**AuSn (NiAs type): finding the pressure that gives a target lattice parameter c**

This section finds the pressure that gives AuSn (NiAs type) a lattice parameter c of 5.4848 Å, within 0.0030 Å. All runs used PBEsol+D3(BJ) as implemented in GPAW. Only 0, 2, 4 and 6 GPa are available as settings for the runs.

At 0 GPa, the result is 5.5073 Å.

The current result is too high. Because pressure usually shortens the lattice parameters, the search moved to 4 GPa, which gave 5.4612 Å.

A straight line through the last two runs points to about 2.0 GPa. The run at 2 GPa, the nearest setting, gives 5.4828 Å.

The search stops here, since the result matches 5.4848 Å within the tolerance.